Among 10 crystals of four elements, one with a density of 3.562 g/cm³ within 0.200 g/cm³ is sought. LDA calculations in CP2K 2026.2, one candidate at a time. Already known mean atomic mass per candidate:

| candidate | mean atomic mass (u) |
|---|---|
| SnPb2SeS2 (I4/mmm) | 113 |
| Na3SbAs2Cl2 (Fmm2) | 51 |
| Y2Sc5GaN8 (C222) | 37 |
| Al2In2AsN3 (Cm) | 50 |
| SiSnPbC (R3m) | 92 |
| Y2AlInN4 (P-4m2) | 47 |
| Zn5TeSeS3 (Imm2) | 63 |
| GaInBAs3 (Imm2) | 70 |
| GeSb2Te3Se (Cm) | 111 |
| Al5GaP3N3 (Cm) | 28 |

The search is guided by earlier results for crystals of four elements: where the mean atomic mass is higher, the density is mostly higher as well. Candidate 1 is Y2AlInN4, with a density of 5.452 g/cm³. The value is above the target, so the next candidate has a lower mean atomic mass. This is Al5GaP3N3 (28 u), which gives 3.240 g/cm³. Linear estimate: mean atomic mass of about 31 u. Closest remaining candidate Y2Sc5GaN8 (37 u) gives 5.239 g/cm³. Search ended without a match after three runs. The results so far and the search rule place the wanted mean atomic mass between 28 u and 37 u, but no untried candidate falls in that range. Closest result: Al5GaP3N3, with 3.240 g/cm³.